**Among crystals that contain gallium: finding a crystal with a given band gap**

The question was which of 9 crystals that contain gallium had a band gap of 0.723 eV, within 0.090 eV. We calculated the band gap one candidate at a time, with PBEsol in VASP 6.6.1. The geometries came from an earlier relaxation with PBE. For each candidate, the mean atomic mass was known in advance. The table gives it.

| candidate | mean atomic mass (u) |
|---|---|
| ScGaIn2O6 (R3) | 44 |
| YGa2 (P6/mmm) | 76 |
| AlGaAg2S4 (I-42m) | 55 |
| Nb2GaAsS4 (P-3m1) | 57 |
| Lu2AlGaO6 (R3) | 54 |
| AgGaS2 (I-42d) | 60 |
| Ga2Au (antifluorite) | 112 |
| Sr2GaAgO4 (P4/mmm) | 52 |
| GaInP2 (P3m1) | 62 |

Earlier results for crystals that contain gallium showed a pattern. Those with a higher mean atomic mass mostly had a smaller band gap. This guided the choice.

The search began with Ga2Au, which gave 0.000 eV. Too low. The next candidate needed a lower mean atomic mass. YGa2 had 76 u and gave 0.000 eV. The value fell short, so we moved to a lower mean atomic mass. AgGaS2, at 60 u, gave 0.744 eV. The crystal matched the target. We stopped here.